## Tuning the volume per atom of AlBSbAs (R3m) by biaxial strain in the (0001) plane

Which biaxial strain in the (0001) plane gives AlBSbAs (R3m) a volume per atom of 21.16 Å³ within 0.03 Å³? Calculations with PBE+D3(BJ) in CP2K answer this. Calculations are available only at -0.75, 0, +0.75 and +1.5 %.

At 0 %, the first calculation yields 20.93 Å³.

The search moves to +0.75 %, because the value is too low and stretching a crystal usually gives it more volume. The result there is 21.16 Å³. This is within the tolerance, so the search ends after two runs.